Screening crystals of space group Cm for a chosen mean nearest-neighbour distance

To find the crystal among 8 crystals of space group Cm whose mean nearest-neighbour distance is 2.66 Å, within 0.03 Å, the candidates were calculated one by one with CP2K 2026.2 at the LDA level. The following table gives the mean atomic mass of each candidate, which was known before the search.

```
candidate     mean atomic mass (u)
Si2GeSn3N8                      43
Sn2SeS3                         69
In5BiSb4                       127
Zn4Pb4SeS7                      87
AlGa2N3                         35
Si5Ge6Pb                        65
Ge2BiSbTeSe4                   102
AlGa3In2N6                      46
```

Since earlier results for crystals of space group Cm show that a higher mean atomic mass generally comes with a larger mean nearest-neighbour distance, this was used as a guide in the search.

1. The first candidate is AlGa3In2N6, whose mean nearest-neighbour distance comes out as 1.94 Å.
2. The result is too low, which points to a higher mean atomic mass. The next candidate is therefore Ge2BiSbTeSe4, with a mean atomic mass of 102 u, and it gives 2.66 Å.

This value is sufficiently close to the target, so this crystal is the one the search was aiming for.